## Search over isotropic strain for a target width of the top valence band of CdSe (zinc blende)

Calculations with PBE in the unnamed code were used to find at which isotropic strain the width of the top valence band of CdSe (zinc blende) came to 1.71 eV, within 0.02 eV. No runs were possible at settings other than -0.5, 0, +1.5 and +2.5 %.

A first run was made at 0 %, giving 1.98 eV. The result lay above the target, and a second point was needed to find the direction. At +1.5 % the value was 1.81 eV. A straight line through the last two runs reached the target at about +2.38 %. The nearest available setting was +2.5 %, which gave 1.71 eV. The result matched the target of 1.71 eV within the tolerance, and no further runs were made.